# GaInO3 (R32): setting the volume per atom by biaxial strain in the (0001) plane

Search log for GaInO3 (R32): which biaxial strain in the (0001) plane gives a volume per atom of 11.34 Å³, with a tolerance of 0.02 Å³? Each point is a PBEsol calculation in VASP 6.6.1. We can run at -2, -1, 0, +1 and +2 %, with nothing in between.

Starting point 0 % yields 11.21 Å³. Result too low at this point. It is known that stretching a crystal usually gives it more volume. Following that, +2 % was tried and gave 11.46 Å³. From the last two runs, a linear estimate gives roughly +1.0 %. The closest setting that can be run is +1 %, and it yields 11.33 Å³. Close enough to 11.34 Å³. Done after three runs.